**Selecting one of the films with (001) faces by its electron affinity**

Out of 11 films with (001) faces, I want one whose electron affinity comes to 5.48 eV within 0.10 eV. The calculations use PBEsol in VASP, and I do them for one candidate at a time. The candidates and their band gaps, taken from earlier calculations, are listed below.

```
candidate,crystal structure,film,band gap (eV)
NiP2(001),Pa-3,5.4 Å,0.176
TaNO(001),C2/m,6.4 Å,1.880
Sb2O3(001),Pccn,5.4 Å,0.561
SiO2(001),P4_12_12,7.0 Å,3.558
Mg2CdO3(001),–,"7 Å, Mg at the surface",1.267
BeO(001),P4_2/mnm,4.0 Å,4.779
PbO2(001),rutile,5.1 Å,0.196
AlGaS3(001),C2/m,20.3 Å,1.235
KF(001),rock salt,15.9 Å,5.359
MgTi2O5(001),Cmcm,10.0 Å,2.239
AgAsO2(001),C2,18.9 Å,2.238
```

Earlier results for films with (001) faces show that those with a larger band gap mostly have a smaller electron affinity. This relation guides the choice among the candidates. For AlGaS3(001), the first candidate, I get 5.29 eV. That is too low, so the next candidate should have a smaller band gap. I chose Sb2O3(001), whose band gap is 0.561 eV. It gives 5.50 eV. This is the crystal I was looking for, so the search ends here.